This search looks for the strain along [11-20] under uniaxial stress at which Si (P6_3/mmc) reaches a volume per atom of 20.095 Å³, within 0.010 Å³. I ran the calculations with modified Tersoff in LAMMPS 22 Jul 2025. My runs are restricted to a fixed set of settings, namely 0, +0.8, +1.6 and +2.4 %.

I started at +2.4 % and obtained 20.276 Å³.
So far the result is too high. It is known that stretching a crystal usually gives it more volume. On that basis I continued with +0.8 %, which gave 20.093 Å³.
The result lies within the tolerance of the target, so no further runs are needed.
The exact target of 20.095 Å³ corresponds to roughly +0.817 %, interpolated between the runs.